At which strain along [010] under uniaxial stress does the density of Nb2C (Pnma) reach 8.034 g/cm³, within 0.007 g/cm³? We answer this with PBEsol calculations in GPAW. We can run the calculations only at -1.6, -0.8, 0, +0.8 and +1.6 %.

Starting at +1.6 %, we obtain 7.925 g/cm³.
The current value is too low. Physics tells us that stretching a crystal usually lowers its density. On that basis we pick +0.8 % next and get 7.954 g/cm³.
A straight line through the last two runs reaches the target at about -1.41 %. The nearest available setting is -1.6 %, which gives 8.056 g/cm³.
The linear estimate from the last two runs points to about -1.08 %, so we run the nearest setting, -0.8 %, and get 8.020 g/cm³.
The search ends without a match. The neighbouring settings -1.6 % and -0.8 % bracket 8.034 g/cm³, yet both results miss the tolerance. -0.8 % comes closest at 8.020 g/cm³, and linear interpolation between the two puts the target at about -1.11 %.